Screening crystals of two elements by minimum direct gap

We looked for a crystal among 12 crystals of two elements whose minimum direct gap is 2.658 eV, within 0.080 eV, calculating one candidate at a time using optB88-vdW in VASP. Previous calculations already provide the mean nearest-neighbour distance for all candidates. They are collected in the table.

```
candidate  structure  mean nearest-neighbour distance (Å)
CuI              R3m                               2.6231
CS2           rutile                               1.5550
ZrSe2           R-3m                               2.7074
AlN            P-6m2                               1.8157
WO2              R3m                               2.0552
GeO2        P4_12_12                               1.7918
PbTe       rock salt                               3.2761
RuSe2           Pa-3                               2.5042
BTe             R-3m                               1.9990
CdBr2           R-3m                               2.8142
Se2C            Cmce                               1.7129
In2O3           R-3c                               2.1490
```

Within crystals of two elements, the mean nearest-neighbour distance and the minimum direct gap have mostly moved in opposite directions in earlier results: a larger mean nearest-neighbour distance, a smaller minimum direct gap. That helps decide where to look.

1. A first calculation for CuI yields a minimum direct gap of 1.125 eV.
2. That is too low, so a crystal with a smaller mean nearest-neighbour distance comes next: CS2, with a mean nearest-neighbour distance of 1.5550 Å. It gives 2.731 eV.

The search is finished: this is the crystal that was sought, found after two runs.